Suppose we need a crystal with a density of 4.8 g/cm³, within 0.1 g/cm³, and we have 15 crystals that contain oxygen to choose from. The density is calculated with HSE06 in VASP, one candidate at a time.

The table below gives the mean atomic mass of each candidate, a value we already know before the search begins.

```
candidate,mean atomic mass (u)
SiO2 (P6_222),20.03
AlAgO2 (P3m1),41.71
AlAgO2 (I-42d),41.71
YAlO3 (cubic perovskite),32.78
Ba2SO (Pmma),80.68
BiO2 (C2/c),80.33
TiSnO4 (I-4m2),38.43
MgAlNO (Pmc2_1),20.32
SiO2 (fluorite),20.03
Sc2CdO4 (R3m),38.05
Sr2SnO4 (I4/mmm),51.14
Sr2LiAuO4 (P4/mmm),55.39
GeO2 (I-42d),34.88
SrZrO3 (R-3c),45.37
Ca6SiGeO2 (Fm-3m),37.32
```

We can let earlier results guide the search. Among crystals that contain oxygen, those with a higher mean atomic mass have mostly also shown a higher density. For Ca6SiGeO2, the first candidate, the result is 3.0 g/cm³. The result is too low. Following our rule, we turn to Sr2LiAuO4, which has a higher mean atomic mass of 55.39 u, and obtain 6.6 g/cm³. Estimate by straight line: mean atomic mass ≈ 46.36 u. Next SrZrO3 (45.37 u): 5.4 g/cm³. This is too high, so we next try a crystal with a lower mean atomic mass: TiSnO4, whose mean atomic mass is 38.43 u. It gives 5.1 g/cm³. Since the result is too high, the next candidate should have a lower mean atomic mass. Sc2CdO4, at 38.05 u, gives 4.7 g/cm³. With this result we have found the crystal we were after, and no further calculations are needed. In total, the search for 4.8 g/cm³ took five runs.